Calculations with MACE-MPA-0 in MACE are used to determine the biaxial strain in the (001) plane at which the density of Ni2PdPtSi4 (Pm) equals 8.01 g/cm³, within a tolerance of 0.01 g/cm³. Each run must use one of the following settings: -2, -1, 0, +1 and +2 %.

A first calculation is made at 0 %. The result is 8.08 g/cm³. The value obtained so far is too high. Since stretching a crystal usually lowers its density, the next run uses +2 %, which gives 7.94 g/cm³. A straight line through the last two runs reaches the target at about +1.0 %. The nearest available setting is +1 %, which gives 8.01 g/cm³. Since this is within the tolerance, the search is complete.

For reference, the following table summarises every run in the sequence in which it was performed.

```json
[
  {"strain (%)": 0, "density (g/cm³)": 8.08},
  {"strain (%)": 2, "density (g/cm³)": 7.94},
  {"strain (%)": 1, "density (g/cm³)": 8.01}
]
```